This search looks for a crystal with a Grüneisen parameter of 0.58, within 0.05, among 12 crystals that contain vanadium. The Grüneisen parameter is calculated with r2SCAN in VASP, one candidate at a time.

For each candidate, the formation energy is already known from earlier calculations. The table shows these values.

<table>
<tr><th>candidate</th><th>structure</th><th>formation energy (eV/atom)</th></tr>
<tr><td>ScVO4</td><td>Cmcm</td><td>-3.155</td></tr>
<tr><td>VAl</td><td>Cmmm</td><td>-0.289</td></tr>
<tr><td>VGaO4</td><td>Cmcm</td><td>-2.356</td></tr>
<tr><td>VGa</td><td>P4/mmm</td><td>-0.255</td></tr>
<tr><td>V2Sn</td><td>I4/mmm</td><td>-0.088</td></tr>
<tr><td>VInO4</td><td>Cmcm</td><td>-2.306</td></tr>
<tr><td>VAlO4</td><td>Cmcm</td><td>-2.877</td></tr>
<tr><td>V2In</td><td>I4/mmm</td><td>-0.013</td></tr>
<tr><td>VPt</td><td>Pmma</td><td>-0.605</td></tr>
<tr><td>V2Al</td><td>I4/mmm</td><td>-0.228</td></tr>
<tr><td>VCr</td><td>CsCl type</td><td>0.055</td></tr>
<tr><td>V2Ga</td><td>I4/mmm</td><td>-0.247</td></tr>
</table>

For crystals that contain vanadium, earlier results show a trend. Where the formation energy is higher, the Grüneisen parameter is mostly larger. The choice of candidates follows this trend.

The first calculation is for V2Sn. The Grüneisen parameter is 1.68.

The value is too high. VGaO4 is calculated next, because its formation energy of -2.356 eV/atom is lower. The result is 0.77.

The last two results define a straight line in formation energy. This line meets the target near -2.830 eV/atom. VAlO4 is nearest to that, at -2.877 eV/atom, and gives 0.75.

The target is lower than this result. The next choice is ScVO4, whose formation energy is lower, at -3.155 eV/atom. It gives 0.55.

Its result matches the target of 0.58 within the tolerance. This crystal is the one sought.